Of 13 films with (11-20) faces, I want the one whose ionisation energy is 3.499 eV, within 0.090 eV. Calculations with r2SCAN in the unnamed code are done for one candidate at a time. The structures used here come from earlier relaxations with PBEsol. Earlier calculations already give the band gap for every candidate. These values are collected in the following table.

```
candidate,crystal structure,film,band gap (eV)
GeSn(11-20),P3m1,"6.5 Å, H-capped",1.1
AlAuTe2(11-20),P3m1,4.4 Å,2.2
Zn4Se3S(11-20),R3m,7.9 Å,2.6
In2AsP(11-20),R3m,6.3 Å,0.7
Ga5AsP4(11-20),R3m,7.8 Å,1.4
ScAl2InN4(11-20),P3m1,6.6 Å,1.9
Cd2H2BrClO2(11-20),P3m1,7.4 Å,3.4
SrZn2Sb2(11-20),P-3m1,4.5 Å,1.5
InCuSe2(11-20),R3m,4.1 Å,1.5
In4As2PN(11-20),R3m,10.2 Å,0.6
NaCoO2(11-20),R-3m,8.7 Å,0.5
ScInO3(11-20),R3c,5.4 Å,2.7
MgZn2CdS4(11-20),P3m1,3.9 Å,3.4
```

For films with (11-20) faces, earlier results suggest that a larger band gap mostly goes with a higher ionisation energy, and the choice of candidates follows this. The calculation for AlAuTe2(11-20), the first candidate, gives 5.716 eV. The result is above the target. I turn to a crystal with a smaller band gap, NaCoO2(11-20) (0.5 eV), which gives 3.511 eV. The search is complete after two runs, since this crystal is the one that was looked for.